## Setting the strain normal to the plane of YAl2 (cubic Laves) by adjusting the biaxial strain in the (001) plane

Using PBE in GPAW 26.7.0, I searched for the biaxial strain in the (001) plane at which YAl2 (cubic Laves) has a strain normal to the plane of 0.41 %, within 0.04 %. Runs were only possible at -1, -0.5, +0.5 and +1 %, so the answer is limited to those points.

Starting at +1 %, the result is -0.38 %. Here the physics helps: a crystal that is stretched in a plane usually gets thinner across it. With the current value too low, the search moves to -0.5 %, giving 0.20 %.

A straight line through the last two runs reaches the target at about -1.04 %. The nearest available setting is -1 %, which gives 0.40 %. Close enough: the result is within tolerance, and three runs were needed in total.